This search goes through 10 crystals that contain thallium one at a time, calculating the density with LDA in SIESTA, until one reaches 8.307 g/cm³ within 0.060 g/cm³.

Below, for each candidate, is its mean atomic mass, which is known beforehand.

```
candidate    structure  mean atomic mass (u)
TlBAsP             R3m                    80
Y3TlC            Pm-3m                    97
TlAgI2          P4/mmm                   142
Ga4Tl4Se5S3       P3m1                    99
TlBiTe2           R-3m                   167
TlBiSe2           R-3m                   143
GaTlTeSe         P-6m2                   120
TlCuSe2          I-42d                   106
TlBi         CsCl type                   207
TlBiS2            R-3m                   119
```

As a guide: in earlier results for crystals that contain thallium, a higher mean atomic mass usually came with a higher density.

A first run on TlBiS2 returns a density of 7.705 g/cm³. Too low. Moving to a higher mean atomic mass, we try TlAgI2 (142 u), which gives 8.069 g/cm³. Linear estimate from the last two results: a mean atomic mass of about 157 u. The closest remaining candidate is TlBiTe2, at 167 u, which gives 8.366 g/cm³. That is the one. Three runs in all.